### Selection of crystals that contain lanthanum by volume per atom

The task is to identify which of 14 crystals that contain lanthanum has a volume per atom of 24.246 Å³, within 0.600 Å³. The volume per atom is calculated for one candidate at a time with PBEsol in the unnamed code. The mean atomic masses of the candidates are known beforehand and are tabulated below.

| candidate | mean atomic mass (u) |
|---|---|
| LaTaO4 (Cmc2_1) | 64.0 |
| La3Ag3AuSn4 (Cm) | 128.4 |
| LaRuSi3 (I4mm) | 64.8 |
| LaNbO4 (P-4m2) | 49.3 |
| CaLa2S4 (I-42d) | 63.7 |
| Ba2LaRuO6 (P-1) | 61.1 |
| LaIrP (I4_1md) | 120.7 |
| La2TiNiO6 (Fm-3m) | 48.0 |
| LiLaSi (P6_3/mmc) | 58.0 |
| LaAl (CsCl type) | 82.9 |
| La3Ce (Cu3Au type) | 139.2 |
| La3Gd3Ga2O10 (Fmm2) | 66.0 |
| LaH3 (Fm-3m) | 35.5 |
| LaSiGe (P6_3/mmc) | 79.9 |

Among crystals that contain lanthanum, a higher mean atomic mass has in earlier results mostly gone with a larger volume per atom. The choice of candidates is guided accordingly.

Starting with LaTaO4, the calculation yields a volume per atom of 13.489 Å³. To raise the result, the next crystal has a higher mean atomic mass: LaIrP, at 120.7 u. Its calculation gives 20.067 Å³. With the result too low, a candidate with a higher mean atomic mass is selected, namely La3Ce at 139.2 u. It yields 30.877 Å³. Drawing a straight line through the two most recent results gives a mean atomic mass of roughly 127.9 u. Among those left, La3Ag3AuSn4 (128.4 u) is nearest and yields 24.340 Å³. This crystal matches the target of 24.246 Å³ within the tolerance. The search ends after four runs.